Setting the uniaxial stress of Pd5PtSiGe2 (Pm) by adjusting the strain along [100] under uniaxial stress

The aim is to find the strain along [100] under uniaxial stress giving Pd5PtSiGe2 (Pm) a uniaxial stress of -1.9 GPa, accurate to 0.2 GPa. Each run is a PET-OMat-S calculation in UPET. The runs are restricted to -2, -1, +1 and +2 %. No other settings can be used.

Starting at +2 %, the result is 1.0 GPa.

The value so far is too high. Since more stretching needs more tensile stress, the next run moves to -1 %, which gives -1.0 GPa.

On a straight line through the two most recent points, the target would be met at about -2.3 %. The closest available setting, -2 %, gives -2.0 GPa.

That is close enough to the target of -1.9 GPa, and the search stops after three runs.